At which biaxial strain in the (0001) plane does Co2Ni2RuSi10 (R3m) reach a mean nearest-neighbour distance of 2.315 Å, within 0.001 Å? I worked this out with MACE-MPA-0 calculations in MACE. Runs are possible at -3.6, -2.4, -1.2 and 0 % and at no setting in between.

The first run, at 0 %, gave 2.331 Å. With the current value too high, and given that stretching a crystal usually moves its atoms apart, the sensible next step was −2.4 %. It produced 2.320 Å.

A linear estimate from the last two runs gives about −3.5 %. Running at −3.6 %, the nearest setting available, gave 2.315 Å. Since that falls inside the tolerance, no further runs were needed. In total it took three runs.